Among 11 crystals of space group Cmmm, one is sought whose maximum zone-centre phonon frequency without LO shift equals 218 cm⁻¹, to within 20 cm⁻¹. Candidates are calculated one after another with rev-vdW-DF2, using CP2K 2026.2. Earlier calculations provide the volume per atom of each candidate, as listed in the following table.

| candidate | volume per atom (Å³) |
|---|---|
| AlMo | 15.332 |
| K2Ca2BrCl5 | 31.544 |
| SnSiO4 | 10.180 |
| NbAl | 16.873 |
| SnBrCl | 35.099 |
| Rb2Ca2BrCl5 | 31.701 |
| PbBrCl | 36.832 |
| TaAl | 16.675 |
| HfSnO4 | 12.590 |
| TaW | 16.775 |
| AlW | 15.331 |

For crystals of space group Cmmm, the maximum zone-centre phonon frequency without LO shift has been found in most cases to decrease as the volume per atom increases, which informs the selection of the next candidate. The initial candidate, HfSnO4, gives a value of 730 cm⁻¹. As the result is too high, PbBrCl is chosen next, its volume per atom of 36.832 Å³ being larger. It produces 213 cm⁻¹. The result matches the target of 218 cm⁻¹, so this crystal is the one sought, found after two runs.